**Pressure as a means of setting the lattice parameter a of MoN2 (P6_3/mmc)**

This entry records the search for the pressure at which the lattice parameter a of MoN2 (P6_3/mmc) reaches 2.884 Å, within 0.003 Å. Each run is an r2SCAN calculation performed in VASP. Calculations are available only at the following settings: 0, 5, 10, 15 and 20 GPa.

Starting at 15 GPa, the value obtained is 2.867 Å. So far the result is too low. It is known that pressure usually shortens the lattice parameters. The search therefore moves to 10 GPa, which yields 2.882 Å. The result is within the tolerance, so no further run is needed. In total, two runs were made.